## LaPb3 (Cu3Au type): the share of Pb replaced by Sn that gives a chosen lattice parameter a

Calculations with PBE in VASP are used to find the share of Pb replaced by Sn that brings the lattice parameter a of LaPb3 (Cu3Au type) to 4.81 Å, within 0.01 Å. Calculations can be done at 0, 33.3, 66.7 and 100 % and at no other setting.

A first calculation at 33.3 % yields 4.93 Å. With the value too high and the direction unknown after one run, the next run is at 0 %. It yields 4.98 Å. The direction of the last step was wrong. A run on the other side, at 66.7 %, gives 4.87 Å. The last change went the right way without reaching the target. Continuing to 100 % gives 4.81 Å. This is within the tolerance, and the search ends.